# Locating a prescribed effective electron mass within a set of crystals that contain copper

Which of 12 crystals that contain copper has an effective electron mass of 0.551 mₑ, within 0.020 mₑ? Calculations with LDA in CP2K are run for one candidate at a time. The minimum direct gap of every candidate is known from earlier calculations. The following table collects these values.

```
candidate   structure  minimum direct gap (eV)
AlCuBr2Cl2         Cm                     1.43
AlCuI3Br           Cm                     0.78
KNa2CuO2         I4mm                     2.19
ScInCu2O4        C2/m                     1.19
ZnCuAgGeS4        I-4                     0.35
AlCuO2       P6_3/mmc                     2.51
GaCuO2           R-3m                     1.78
CuBiSbCl         P3m1                     0.70
Ga2CuPS2        I-4m2                     0.37
GaIn3Cu4O8       C2/m                     0.53
GaInCu2O4        C2/m                     0.67
AlCuF4          P-43m                     0.53
```

Earlier work on crystals that contain copper links the minimum direct gap to the effective electron mass. Where the minimum direct gap is larger, the effective electron mass is mostly larger as well. This guides the selection. The search starts with ZnCuAgGeS4, which gives 0.094 mₑ. Too low a value calls for a larger minimum direct gap. The candidate KNa2CuO2, with 2.19 eV, is calculated next and gives 0.721 mₑ. Fitting a straight line through the last two results points to a minimum direct gap of about 1.69 eV. GaCuO2 is the closest candidate left, at 1.78 eV, and gives 0.469 mₑ. The search ends without a match. The results so far and the rule that guided the search put the minimum direct gap of the wanted crystal between 1.78 eV and 2.19 eV. None of the untried candidates falls in that range. The closest result was that of GaCuO2, at 0.469 mₑ.